Finding the pressure that gives BaTiO3 (R3m) a target density

For BaTiO3 (R3m), we look for the pressure that gives a density of 6.170 g/cm³ within 0.040 g/cm³, using PET-OMAD-S calculations in UPET 0.3.1. Runs are possible only at 0, 4, 8 and 16 GPa, and the search therefore stays within this set.

We start at 0 GPa and obtain 6.060 g/cm³. So far the value is too low. We know that pressure raises the density. The next run therefore uses 4 GPa and returns 6.256 g/cm³. No setting meets the tolerance. The results for 0 GPa and 4 GPa, which are neighbours, bracket the target of 6.170 g/cm³. We report 4 GPa, with 6.256 g/cm³, as the closest, and linear interpolation places the target near 2.2 GPa.